### A worked search through sheets that contain sulfur for a given ionisation energy

The question is which of 9 sheets that contain sulfur has an ionisation energy of 5.771 eV, within 0.020 eV. It is answered by calculating the ionisation energy of the candidates one by one, with PBE in VASP. The crystal structures used here had been relaxed beforehand with a different method, PBE+D3(BJ).

From earlier calculations, the band gap is already available for every candidate. These values are shown below.

```
candidate,form,band gap (eV)
ZrS2,5 layers,0.824
MoS2,single layer,1.789
WMoS4,single layer,1.796
Ga3Se2S,2 layers,1.634
Sn3Se2S4,2 layers,0.874
In2SeS,2 layers,1.262
NbS2Cl2,2 layers,1.496
ZrSeS,4 layers,0.147
Al2Cu2Bi2S3Cl8,2 layers,1.296
```

Earlier results for sheets that contain sulfur show that those with a larger band gap mostly have a lower ionisation energy. This is used to guide the choice of the next candidate.

First, Al2Cu2Bi2S3Cl8 is calculated, and a value of 6.210 eV is found. The value is too high. The next candidate is therefore WMoS4, whose band gap of 1.796 eV is larger, and 5.773 eV is found for it. The target, 5.771 eV, is met within the tolerance, so the search ends with this crystal after two runs.